Searching crystals of space group P4mm for a chosen maximum zone-centre phonon frequency without LO shift

The task is to pick from 11 crystals of space group P4mm the one whose maximum zone-centre phonon frequency without LO shift is 174.42 cm⁻¹, to within 20.00 cm⁻¹. Each candidate in turn is calculated with r2SCAN, using the unnamed code.

The table below shows the mean nearest-neighbour distance of each candidate, as found in earlier calculations.

```
candidate   mean nearest-neighbour distance (Å)
ZrTi2TaN4                                2.1124
MgTiO3                                   1.8743
RbNbO3                                   2.0832
Na2Au2TeSe                               2.9293
LiNbO3                                   1.9216
Ta3Mo3N4                                 2.1728
TiTaAlRh                                 2.7359
CoAsO3                                   1.8888
ZrTi2NbN4                                2.1146
PtRhIr2                                  2.6903
TaAlNiIr                                 2.5615
```

Earlier results on crystals of space group P4mm show mean nearest-neighbour distance and maximum zone-centre phonon frequency without LO shift moving in opposite directions in most cases. So a larger mean nearest-neighbour distance points to a lower maximum zone-centre phonon frequency without LO shift.

The first candidate is ZrTi2NbN4. Its maximum zone-centre phonon frequency without LO shift comes out as 606.43 cm⁻¹.

Since the value is too high, the next candidate has a larger mean nearest-neighbour distance. That is PtRhIr2, with 2.6903 Å. Its result is 216.26 cm⁻¹.

With a straight line through the last two results, we expect the target near a mean nearest-neighbour distance of 2.7520 Å. We take TiTaAlRh (2.7359 Å) and get 306.93 cm⁻¹.

The result for TiTaAlRh moved away from the target, against the rule of thumb. So mean nearest-neighbour distance is not all that counts. The search goes on. Since the value is too high, the next candidate has a larger mean nearest-neighbour distance. That is Na2Au2TeSe, with 2.9293 Å. Its result is 167.52 cm⁻¹.

That matches the target of 174.42 cm⁻¹. The search ends here.